## Minimum direct gap across crystals that contain nitrogen: searching for a target value

To find which of 8 crystals that contain nitrogen has a minimum direct gap of 1.39 eV within 0.05 eV, I calculated the minimum direct gap for one candidate at a time with r2SCAN in VASP. Before these calculations, the structures had been relaxed with a different method, PBE. Here are the candidates with their mean atomic mass, which is known beforehand.

```
candidate  structure  mean atomic mass (u)
ScBN2            R3m                    21
YSc2GaN4         R3m                    38
YIn2N3          Immm                    60
Ti2N2O        Cmc2_1                    28
YSc2In2N5       Imm2                    48
CuAgN2O4          Cm                    33
AlGa2N3        I-4m2                    35
Sc6AlN7         R-3m                    28
```

Looking at earlier results for crystals that contain nitrogen, the ones with a higher mean atomic mass mostly show a smaller minimum direct gap, so the mean atomic mass serves as a guide in the choice.

1. First up is Ti2N2O, with a minimum direct gap of 2.44 eV.
2. Too high. A higher mean atomic mass should help, so YSc2In2N5 is next, with a mean atomic mass of 48 u, and it gives 1.40 eV.

So this crystal is the one, found after two runs.